Among 13 crystals that contain molybdenum, one with a formation energy of -0.6210 eV/atom, within 0.0500 eV/atom, is sought. The formation energy is calculated for one candidate at a time at the optB88-vdW level with CP2K.

The candidates are listed below together with their known mean atomic masses.

```
candidate   structure  mean atomic mass (u)
MoSn2Se3S3         Cm                    74
Mo2TeSe          P3m1                   100
W2Mo2Te5S3         Pm                   108
TiTa2MoS8        Pmm2                    64
Zr2NbMoC4         R3m                    52
ScHfVW2Mo          Cm                   123
PdMoTe4          P2/m                   119
TaMoCN           P3m1                    76
TaW2MoS8         Pmm2                    75
WMo3Te7S           Pm                   116
Zr2MoN3         P-3m1                    53
WMoTe2S2        P-6m2                   100
Ta2NbMoC4         R3m                    75
```

For crystals that contain molybdenum, it is known from earlier results that the formation energy is mostly higher where the mean atomic mass is higher. This relation is applied when candidates are chosen. The search begins with TaW2MoS8, for which a formation energy of -1.1109 eV/atom is calculated. Since this result is too low, a crystal with a higher mean atomic mass is selected next: WMoTe2S2, with 100 u, which gives -0.5092 eV/atom. The value exceeds the target, so a candidate with a lower mean atomic mass is chosen. For TaMoCN (76 u), -0.6114 eV/atom is obtained. The target of -0.6210 eV/atom is thus met by this crystal, and no further candidates were examined.